The share of Sn replaced by Ge at which Sn2Bi2O7 (Fd-3m) reaches the wanted lattice parameter a

The question was which share of Sn replaced by Ge brings the lattice parameter a of Sn2Bi2O7 (Fd-3m) to 10.4572 Å, give or take 0.0200 Å. I answered it with SevenNet-l3i5+D3(BJ) runs in SevenNet. The calculations can only be done at 0, 25, 50, 75 and 100 %, so those are the values to pick from.

First I tried 0 %. The result was 10.6823 Å. The value from the first run was too high, and that run already used an extreme setting. So the search can only go one way. 50 % comes next and gives 10.4551 Å. This lies within the tolerance of the target. The search took two runs. Between the runs, an interpolation puts exactly 10.4572 Å near 49.5 %.